To find which of 11 crystals that contain phosphorus has a band gap of 0.83 eV within 0.05 eV, candidates are calculated singly with G0W0@PBE in VASP 6.6.1. All calculations use crystal structures relaxed previously with r2SCAN.

For each candidate, the mean atomic mass is known in advance:

| candidate | mean atomic mass (u) |
|---|---|
| Al3SbAsP (Imm2) | 51 |
| AlIn5P6 (Pmm2) | 66 |
| Al3GaAs3P (Pm) | 51 |
| Al2SbP (P3m1) | 52 |
| Al3In3As5P (Cm) | 69 |
| In4AsP3 (Cm) | 78 |
| B2PN (P-4m2) | 17 |
| AlP (wurtzite) | 29 |
| AlGa3P4 (P-43m) | 45 |
| AlIn3SbAsP2 (Cm) | 79 |
| Al3GaP4 (P-43m) | 34 |

Earlier results for crystals that contain phosphorus show that those with a higher mean atomic mass mostly have a smaller band gap. This trend guided the choice of candidates.

The first candidate is AlGa3P4, with a band gap of 2.06 eV. The target lies below this value, so AlIn3SbAsP2, at a higher mean atomic mass of 79 u, is calculated next: 0.61 eV. The last two results, joined by a straight line, point to a mean atomic mass of about 74 u. In4AsP3, at 78 u, is the closest left and gives 0.86 eV. This crystal meets the target of 0.83 eV, so the search stops here.